Calculations with r2SCAN in VASP 6.6.1 serve to locate the share of Al replaced by In at which AlN (rock salt) reaches a band gap of 0.87 eV, within 0.30 eV. Runs are possible at 0, 25, 50, 75 and 100 % only, so the answer has to be one of these settings.

A first run is made at 100 % and gives 0.42 eV. Starting at the edge of the range produced a result that was too low. The search therefore continues on the one remaining side with 50 %, for which the calculation gives 1.88 eV. The last two runs, joined by a straight line, point to about 85 %. The run is made at 75 %, the nearest available setting, with a result of 1.06 eV. This is within the tolerance, and the search ends after three runs.

In the table below, the runs described so far are listed in the order in which they were carried out.

| share replaced (%) | band gap (eV) |
|---|---|
| 100 | 0.42 |
| 50 | 1.88 |
| 75 | 1.06 |